At which biaxial strain in its plane does the band gap of MoTe2 (single layer) reach 0.91 eV, within 0.02 eV? Calculations with LDA in VASP 6.6.1 answer this question. Only the following settings are available for the runs: 0, +1, +2 and +4 %.

The first run, at 0 %, gives 1.24 eV. Because the opening run already used the outermost setting and came out too high, the search could move in one direction only. The next run used +2 %, with the result 1.06 eV. According to a straight line through the last two runs, about +3.7 % should meet the target. The run at +4 %, the closest setting, gives 0.91 eV. Since the result falls within the tolerance of the target, the search ends.